The search is among 11 crystals that contain magnesium. The target is a refractive index of 2.360, within 0.010. Calculations are made singly, with HLE16 in VASP. For the structures, an earlier relaxation with r2SCAN was used.

For each candidate, band gap has already been calculated. The results are given in the table.

| candidate | band gap (eV) |
|---|---|
| Mg3ZnS4 (P-43m) | 4.5 |
| MgSe (NiAs type) | 2.9 |
| Mg2GaAgS4 (I-42m) | 3.5 |
| MgTe (wurtzite) | 3.4 |
| Mg3ZnTe4 (P-43m) | 2.8 |
| MgS (NiAs type) | 4.3 |
| Mg3N2 (R-3c) | 1.8 |
| CaMg5N4 (C2) | 1.7 |
| Ca2MgN2 (Cc) | 1.9 |
| Mg6SeS5 (P-62m) | 4.0 |
| Ca3Mg3N4 (C2) | 1.6 |

Earlier results for crystals that contain magnesium show that those with a larger band gap mostly have a lower refractive index. This is used to guide the choice.

1. The search begins with MgSe. It gives 2.329.
2. This is too low. So a crystal with a smaller band gap is taken next: Mg3ZnTe4, with 2.8 eV. It gives 2.180.
3. Against the rule of thumb, Mg3ZnTe4 led away from the target. Clearly, the band gap does not decide everything. Further candidates are tried. Since we are below the target, we move to a smaller band gap and try Ca3Mg3N4, with a band gap of 1.6 eV. This gives 2.356.

This is the crystal that was looked for, and the search ends.